# Tuning the mean nearest-neighbour distance of In4Ag5Sn (Cm) by biaxial strain in the (010) plane

The task is to locate the biaxial strain in the (010) plane at which In4Ag5Sn (Cm) reaches a mean nearest-neighbour distance of 2.9325 Å, with a tolerance of 0.0030 Å. Calculations were done with r2SCAN in VASP 6.6.1. Only the following settings can be checked: -2, -1, 0, +1 and +2 %.

A first calculation at 0 % returns 2.8987 Å. Current result: too low. It is known that stretching a crystal usually moves its atoms apart. That points to +2 %, which gives 2.9325 Å. This lies within tolerance of the target of 2.9325 Å, and the search ends after two runs.